## A target band gap among crystals of space group I-42m that contain tellurium

The aim is to find, among 10 crystals of space group I-42m that contain tellurium, one whose band gap comes to 1.7 eV, within 0.1 eV. I ran HSE06 in VASP for one candidate at a time. The structures used here had already been relaxed with r2SCAN.

For all candidates the mean atomic mass was known beforehand, as listed here.

\begin{tabular}{lr}
\hline
candidate & mean atomic mass (u) \\
\hline
Ca2GaCuTe4 & 90.48 \\
CdCu2GeTe4 & 102.82 \\
AlCu2AgTe4 & 96.54 \\
Mg2AlAgTe4 & 86.73 \\
Cu3BiTe4 & 113.75 \\
Cu2HgPbTe4 & 130.66 \\
NaMg2AlTe4 & 76.12 \\
TiCdCu2Te4 & 99.72 \\
CdAg2SiTe4 & 108.33 \\
CaCu2GeTe4 & 93.77 \\
\hline
\end{tabular}

In my earlier results for crystals of space group I-42m that contain tellurium, those with a higher mean atomic mass mostly have a smaller band gap. I used this to guide the choice, but only within crystals of space group I-42m that contain tellurium.

1. The search began with NaMg2AlTe4, which gave a band gap of 3.0 eV.
2. That is too high, so I moved to a crystal with a higher mean atomic mass: CaCu2GeTe4, at 93.77 u. It gave 1.4 eV.
3. Following a straight line through the last two results leads to a mean atomic mass of about 90.46 u. I ran Ca2GaCuTe4, the nearest remaining candidate at 90.48 u, and obtained 1.7 eV.

That matches the target of 1.7 eV within the tolerance, which makes this crystal the one sought. The search took three runs.